For Zn2CdHgS4 (P3m1), which biaxial strain in the (0001) plane gives a minimum direct gap of 0.918 eV, within 0.005 eV? We answer this with calculations in Quantum ESPRESSO, using r2SCAN. All structures had first been relaxed with PBE, and the calculations were then done on them. A run may be requested at -3, -2, -1 and 0 %, but not at any other setting.

Starting at −3 %, we obtain 0.841 eV.

With the first run already at an end of the range and its value too low, there was just one direction left to go. Moving that way to −1 % gave 0.919 eV. The result falls within the tolerance, so no further runs are needed. In all, two runs were made.